**Finding the thickness of a film with (001) faces that gives IrO2 (I4_1/amd) a chosen density of states near the Fermi level**

For IrO2 (I4_1/amd), we look for the thickness of a film with (001) faces at which the density of states near the Fermi level equals 0.980 states/eV per atom within 0.010 states/eV per atom. Each run uses PBEsol in GPAW. The setting must come from the list 4.8, 7.2, 9.6 and 12.1 Å, as these are the only values at which a run is possible.

The first run, at 12.1 Å, gives 0.742 states/eV per atom. An extreme setting starts the search, and its result falls short of the target. This leaves candidates on one side only. Among them, 9.6 Å comes next and gives 0.767 states/eV per atom. Still short of the target after a step in the right direction, we go on to 4.8 Å and obtain 0.978 states/eV per atom. This meets the target 0.980 states/eV per atom within the tolerance and ends the search after three runs.

For reference, the next table gathers all of these runs in the sequence in which they were performed.

```
thickness (Å)	DOS within 0.2 eV of the Fermi level (states/eV per atom)
12.1	0.742
9.6	0.767
4.8	0.978
```